PBE calculations in VASP, one candidate at a time, are used to find which of 13 crystals that contain magnesium reaches a formation energy of -2.4179 eV/atom within 0.0700 eV/atom.

For guidance, the mean atomic mass of each candidate is listed:

| candidate | structure | mean atomic mass (u) |
|---|---|---|
| MgZn5S6 | P3m1 | 45.3 |
| Mg2ZnO3 | C2/m | 27.0 |
| Mg2TiMnO6 | P4/mmm | 24.7 |
| Mg6TeSe2S3 | P3m1 | 44.0 |
| Mg4SiGe2SnN8 | P1 | 31.3 |
| MgV2SnO8 | Amm2 | 31.1 |
| Mg3ZnO4 | P4/mmm | 25.3 |
| MgZn2Cd2Te5 | R3m | 101.8 |
| MgSnO2 | P2_1/m | 43.8 |
| MgHfN2 | I-42d | 57.7 |
| CaMg4Hf | P-6m2 | 52.6 |
| MgSnO2 | Pm | 43.8 |
| MgCd2Cu3O6 | P3m1 | 44.6 |

Earlier results show that crystals that contain magnesium with a higher mean atomic mass mostly have a higher formation energy. The selection follows this trend.

The calculation begins with MgSnO2 (P2_1/m) and yields -1.8266 eV/atom.

This is too high, so a crystal with a lower mean atomic mass follows: Mg3ZnO4 (25.3 u), giving -2.3724 eV/atom.

This crystal fulfils the requirement, and the search is complete after two runs.